We want the density of ScAl3 (Cu3Au type) to equal 2.980 g/cm³, within 0.006 g/cm³. The setting we vary is the biaxial strain in the (111) plane. Each run is a PBEsol calculation in GPAW 26.7.0. Keep in mind that only a few settings are available. They are 0, +0.8, +1.6 and +2.4 %.

Our starting point is 0 %. There the calculation gives 3.091 g/cm³. The current value is too high. Here the physics helps, since stretching a crystal usually lowers its density. The next setting is therefore +1.6 %. It gives 3.016 g/cm³.

Let us use a straight line through the last two results. It suggests about +2.37 %. The closest setting we can run is +2.4 %. The result there is 2.979 g/cm³. This value lies within the tolerance. The search ends after three runs.